### Crystals of four elements: search for a prescribed mean nearest-neighbour distance

Calculations with rev-vdW-DF2 in CP2K are carried out on 12 crystals of four elements, one at a time, to find one with a mean nearest-neighbour distance of 2.469 Å, within 0.030 Å. The mean atomic mass is already known for each candidate and is listed in the following table.

```
candidate,structure,mean atomic mass (u)
Ba2ZrTiS6,P-3m1,60.61
InB3P2N2,Cm,29.65
TiTaCu2Ag,I4mm,92.76
ScAgP2S6,P-31c,40.71
TiNbCN,P4/mmm,41.70
PdWSeS3,P3m1,77.57
NbWSe2S2,P-6m2,83.13
Cs2Pd2PtSe4,Fmmm,109.96
InGe2SbTe5,Cm,113.32
Zr2Si4GeC5,P3m1,35.62
Y6AlGaC2,Fm-3m,65.42
LiInSeS,I2_12_12_1,58.20
```

Among crystals of four elements, a higher mean atomic mass has mostly been found together with a larger mean nearest-neighbour distance in earlier results, and the search is directed accordingly.

For InB3P2N2, the first crystal considered, the calculation gives 1.788 Å.

This is too low, so a crystal with a higher mean atomic mass is chosen next: NbWSe2S2, with a mean atomic mass of 83.13 u. It gives 2.517 Å.

The straight line through the two latest results reaches the target at a mean atomic mass near 79.61 u. PdWSeS3, whose mean atomic mass of 77.57 u is the closest among those left, gives 2.440 Å.

This crystal meets the criterion, and no further candidates need to be examined.